Target: an elastic constant C33 of 168 GPa, within 8 GPa. Candidates: 9 crystals of space group P-3m1. Each is calculated with PBE in SIESTA, one at a time. For each candidate, the volume per atom from earlier calculations is shown in the table.

| candidate | volume per atom (Å³) |
|---|---|
| KTlBr2 | 37.03 |
| Al3Cu | 15.15 |
| Si2Sn | 25.60 |
| KTlI2 | 44.39 |
| KTlCl2 | 32.60 |
| Hf2TiCN2 | 11.42 |
| SrMg2P2 | 23.76 |
| Li2ZrN2 | 10.40 |
| NaLiTa2O4 | 10.49 |

Among crystals of space group P-3m1, earlier results link a larger volume per atom to a lower elastic constant C33 in most cases. We use this to choose.

First candidate: SrMg2P2. Result: 98 GPa.

The result falls short of the target. We move to Hf2TiCN2, with a smaller volume per atom of 11.42 Å³, and get 466 GPa.

This is too high. A crystal with a larger volume per atom is next: Al3Cu, with 15.15 Å³. It gives 145 GPa.

Result: none found. The search rule and the data collected place the volume per atom of the wanted crystal between 11.42 Å³ and 15.15 Å³. Every candidate not yet tried lies outside this range. The closest value was Al3Cu's, at 145 GPa.